**Which biaxial strain in the (001) plane gives Ru5Mo3 (Pmm2) the in-plane stress we want?**

Using r2SCAN in VASP, I look for the biaxial strain in the (001) plane at which the in-plane stress of Ru5Mo3 (Pmm2) equals 6.5 GPa, within 2.0 GPa. Keep in mind that the calculations cover just -3, -1.5, +1.5 and +3 %. Values in between were not computed.

Starting at +3 %, I obtain 14.0 GPa.

The current result is too high. I use the fact that more stretching needs more tensile stress to choose the side, and run -1.5 %. The result is -8.2 GPa.

A straight line through the last two runs reaches the target at about +1.5 %. The nearest setting available is +1.5 %, and it gives 7.4 GPa.

This is within the tolerance of the target, so I stop here after three runs.

For reference, I collect every run from the steps above in the following table, in the order in which they were made.

<table>
<tr><th>strain (%)</th><th>in-plane stress (GPa)</th></tr>
<tr><td>3</td><td>14.0</td></tr>
<tr><td>-1.5</td><td>-8.2</td></tr>
<tr><td>1.5</td><td>7.4</td></tr>
</table>